The goal is a density of 11.09 g/cm³, within 0.30 g/cm³, among 12 crystals that contain tantalum. We calculate candidates one by one with PET-OMat-S in UPET. Below, each candidate comes with its known mean atomic mass.

```
candidate              mean atomic mass (u)
Ta2CrWN4 (Pmm2)                       81.72
TaSi2Ge3 (P3m1)                       75.83
TiTa (P-3m1)                         114.41
TaMnZn (Ama2)                        100.42
TaVN2 (P-6m2)                         64.98
HfTaSi8C10 (Cm)                       35.21
HfTaSi2 (P4/mmm)                     103.90
Ta2WMo2 (Cm)                         147.53
TaCoSn (half-Heusler)                119.53
TaNbV2O8 (C222)                       41.98
TaO2 (I4_1/a)                         70.98
LuTaS2 (P-6m2)                       105.01
```

We choose candidates using a trend from earlier results for crystals that contain tantalum: where the mean atomic mass is higher, the density is mostly higher.

First comes Ta2WMo2, with a result of 14.64 g/cm³. Too high, so we pick TiTa, with a lower mean atomic mass of 114.41 u, and get 10.53 g/cm³. From the last two points, a straight line gave about 118.92 u for the mean atomic mass at the target. TaCoSn, with 119.53 u, was nearest among those left and gave 11.23 g/cm³. The search therefore ends with this crystal as the one we are looking for.